This search finds the thickness of a film with (110) faces that brings the electron affinity of SnSeS (Imma) to 5.409 eV, with a tolerance of 0.030 eV. All runs were done with PBEsol in VASP 6.6.1. For this question, the choice is limited to 5.3, 8, 10.6 and 13.3 Å, since those are the only settings at which runs are possible.

We start at 5.3 Å. This gives 4.702 eV. We began at the edge of the range of settings, and the value fell short. The search can only continue on the remaining side, and the next candidate is 8 Å, giving 5.140 eV. The direction was right, but the step was too short. The next run, further on at 10.6 Å, gives 5.303 eV. The last step went the right way but not far enough. Going further, to 13.3 Å, gives 5.391 eV. This is acceptably close to the target of 5.409 eV, so the search is complete.